We sought the share of Si replaced by Ge at which the lattice parameter a of Si3N4 (Fd-3m) reaches 8.01 Å, within 0.03 Å. The lattice parameter a was calculated with MACE-MPA-0 in MACE 0.3.16. Only 0, 16.7, 50, 83.3 and 100 % are available as settings for the runs.

The run at 16.7 % gives 7.88 Å. This is too low. To find the direction, we made a second run at 83.3 %, which gives 8.21 Å. A straight line through the last two runs reaches the target at about 43 %. The nearest available setting is 50 %, which gives 8.02 Å. This is within the tolerance, and the search ends.

Each run from the steps above is given in the table below, in the order performed.

```
share replaced (%)  a (Å)
16.7                 7.88
83.3                 8.21
50                   8.02
```